## Locating the pressure at which TaNb2N3 (Immm) attains a given lattice parameter c

Calculations with MACE-MPA-0 in MACE 0.3.16 are used to locate the pressure at which the lattice parameter c of TaNb2N3 (Immm) reaches 9.8723 Å to within 0.0030 Å. Runs are limited to 0, 2, 4 and 6 GPa, and no intermediate settings are available.

Starting at 0 GPa, we obtain 9.9202 Å. Physically, pressure usually shortens the lattice parameters. As the value so far is too high, the next run was made with 2 GPa, which yields 9.8963 Å.

From the last two runs, a linear estimate puts the target at roughly 4.0 GPa. The run at 4 GPa, the nearest available setting, gives 9.8740 Å. The result is within the tolerance of the target value, so no further runs are needed.